In this section I look among 12 crystals that contain sulfur for one whose volume per atom is 26.38 Å³, to within 0.40 Å³. Each candidate was calculated in turn with rVV10, using the unnamed code.

The table below gives the mean atomic mass of every candidate, which was known before the search began.

\begin{tabular}{lrr}
\hline
candidate & structure & mean atomic mass (u) \\
\hline
TaFeSe2S2 & P-6m2 & 76.48 \\
PbS & P4/nmm & 119.63 \\
Cd4TeSeS2 & P4mm & 90.04 \\
Sc2Ge2Se2S3 & P3m1 & 54.37 \\
NbFeS4 & P-6m2 & 46.17 \\
As3PS6 & Pm & 44.81 \\
VMoS4 & C2/m & 45.86 \\
ZnSnS2 & Pm & 62.05 \\
KGaSeS & P-6m2 & 54.96 \\
PdGeS3 & C2/m & 55.05 \\
MnSbS3 & R-3 & 54.58 \\
CdPbS2 & P-6m2 & 95.93 \\
\hline
\end{tabular}

For crystals that contain sulfur, previous results indicate that the volume per atom is mostly larger when the mean atomic mass is higher. This tells me which candidate to take next. A first calculation, for NbFeS4, gives 18.45 Å³. The result is below the target. Moving to a higher mean atomic mass, I took Cd4TeSeS2, at 90.04 u, which gives 25.37 Å³. On a linear estimate, the target corresponds to a mean atomic mass of about 96.44 u. Among the candidates not yet tried, CdPbS2 is closest with 95.93 u. Its result is 31.88 Å³. In all, I made three runs in this search. On the evidence of those runs and of the rule by which candidates were chosen, the crystal I was seeking should have a mean atomic mass between 90.04 u and 95.93 u, but no candidate left untried lies in that interval. The closest value among my results was 25.37 Å³, obtained for Cd4TeSeS2.